# Selecting among crystals that contain nitrogen by refractive index

The aim is to find, among 10 crystals that contain nitrogen, a crystal whose refractive index comes to 2.12 within 0.04. The refractive index of one candidate at a time is calculated with PBEsol in VASP 6.6.1.

Earlier calculations give the band gap of each candidate, and these values are listed in the following table.

| candidate | band gap (eV) |
|---|---|
| AlN (zinc blende) | 3.18 |
| ScAl2N3 (Immm) | 1.26 |
| Sc2GaInN4 (Pmm2) | 1.55 |
| SrMg2N2 (P4mm) | 1.16 |
| MgSiN2 (Pna2_1) | 4.06 |
| Mg4TiN4 (P-43m) | 2.33 |
| YAlN2 (P-4m2) | 0.78 |
| MgCd2C3N6 (C2/m) | 2.43 |
| Sr2SiCN4 (C2/m) | 1.46 |
| YScIn2N4 (R3m) | 1.04 |

Among crystals that contain nitrogen, earlier results indicate that a larger band gap mostly goes with a lower refractive index, so the search was steered by the band gap of each candidate.

Calculating YAlN2 first yields a refractive index of 2.54. The result is too high. A crystal with a larger band gap is chosen next, namely Sc2GaInN4, with 1.55 eV, and the calculation gives 3.05. Contrary to the rule of thumb, Sc2GaInN4 took the value further from the target. The band gap evidently does not decide the outcome by itself, and the search goes on. Since the value lies above the target, the search moves to a larger band gap and takes MgSiN2 (4.06 eV), which yields 2.09. This crystal is the one that was looked for, and the search stopped here.